At what thickness of a film with (110) faces does the surface energy of GaCo (CsCl type) come to 1.434 J/m², within 0.005 J/m²? The runs below, done with PBE in VASP, answer this. I should say that runs are possible at 6.1, 8.2, 10.2 and 12.2 Å and at nothing in between.

At 12.2 Å, the first calculation gave 1.382 J/m². Next comes 10.2 Å, with a result of 1.407 J/m². The reason for this choice is that the first run, at an end of the available settings, gave a value that was too low, which leaves only one side open. The direction was right, but the step was too small. The next run, at 6.1 Å, gave 1.479 J/m². The target is between what 6.1 Å and 10.2 Å gave, so I chose 8.2 Å in between. That gave 1.436 J/m². That meets the target within the tolerance, so there was no need to go further. In all, the search used four runs.